Among 10 crystals of space group P4/nmm, a crystal with a density of states near the Fermi level of 0.433 states/eV per atom, within 0.020 states/eV per atom, was sought. The density of states near the Fermi level was calculated for one candidate at a time with WC in SIESTA. Prior to these calculations, the crystal structures were relaxed with PBE. The candidates and their known values of mean atomic mass are given in the table below.

```
candidate  mean atomic mass (u)
LaFePO                    60.43
SrPd2As2                  90.06
BeInP                     51.60
MnCuP                     49.82
CrSbN                     62.59
LaCoPO                    61.20
LaNi2As2                  81.23
BeCuP                     34.51
MnGeSn                    82.09
NbCrN                     52.97
```

The choice of candidates relied on earlier results for crystals of space group P4/nmm, in which the density of states near the Fermi level is mostly higher where the mean atomic mass is higher. The search starts with BeInP, which gives 0.214 states/eV per atom. To raise the result, a candidate with a higher mean atomic mass was selected: LaNi2As2, with 81.23 u. It gives 0.438 states/eV per atom. The result matches the target of 0.433 states/eV per atom within the tolerance, so this is the crystal sought.